For GeSnN2 (Ima2), the goal is a mean nearest-neighbour distance of 1.9507 Å, with a tolerance of 0.0020 Å. The setting to vary is the biaxial strain in the (010) plane, and each run is a PBE calculation in VASP. The available runs cover -3, -1.5, 0, +1.5 and +3 % and nothing in between.

The first run, at +1.5 %, gives 1.9862 Å.

It is known that stretching a crystal usually moves its atoms apart. With the current value too high, the search moves to −1.5 % and obtains 1.9624 Å.

A straight line through the last two runs reaches the target at about −3.0 %. The nearest available setting is −3 %, which gives 1.9507 Å.

The value meets the target of 1.9507 Å within the tolerance. The search is complete after three runs.